# Which of the crystals that contain silicon has the wanted Debye temperature

Calculations with PET-OMAD-S in UPET 0.3.1, done one candidate at a time, were used to find which of 10 crystals that contain silicon has a Debye temperature of 348 K, within 20 K.

Each candidate already has a calculated volume per atom from earlier work. These are the values:

```
candidate   structure  volume per atom (Å³)
Si7Ge8Sn        P-4m2                 22.02
SiGe2        fluorite                 19.07
Si3Ge4Sn        P-43m                 22.86
WSiGe            C2/m                 14.15
ZrSi4GeN8       F-43m                  9.45
Sc2Si2O7         C2/m                 11.48
SiGeSnPb5        P222                 35.06
Ti2WSi3Ge3         C2                 14.38
Si4Ge5Sn        I-4m2                 22.52
LiSiGeN3           Cm                 10.40
```

For crystals that contain silicon, previous results show a trend: larger volume per atom, mostly lower Debye temperature. The choice of candidates follows it.

The calculated Debye temperature of SiGeSnPb5, the first candidate, is 134 K.

Too low. Moving to a smaller volume per atom, I ran Si3Ge4Sn (volume per atom 22.86 Å³) and got 321 K.

From a straight-line estimate the target should lie at a volume per atom of about 21.10 Å³. Next is Si7Ge8Sn (22.02 Å³), giving 367 K.

This crystal meets the target within the tolerance. Total: three runs.